This part concerns Ga2B3N5 (Cm). Using HSE06 calculations in VASP, I search for the biaxial strain in the (010) plane at which its volume per atom is 7.58 Å³, give or take 0.02 Å³. My runs are restricted to -1.5, -0.75, 0, +0.75 and +1.5 %.

I started at 0 %, which gives 7.77 Å³.

The value so far was too high. Since stretching a crystal usually gives it more volume, I moved to -1.5 %, on the side this points to, and obtained 7.59 Å³. With that, the target of 7.58 Å³ is met within the tolerance, after two runs in total.